## Tuning the electron affinity of InAs (zinc blende) through the thickness of a film with (110) faces

In this section I look for the thickness of a film with (110) faces that brings the electron affinity of InAs (zinc blende) to 3.75 eV, within 0.04 eV, with calculations done in VASP at the HSE06 level. For the structures, I used geometries that had been relaxed earlier with PBEsol. Only the settings 4.3, 8.6, 12.9 and 17.2 Å were available for the runs.

At 17.2 Å, the first calculation gives 4.13 eV.

Run one used an end setting and came out too high. That leaves settings on one side only. Next is 8.6 Å, which gives 3.76 eV. Since this result lies within the tolerance, the search was complete after two runs.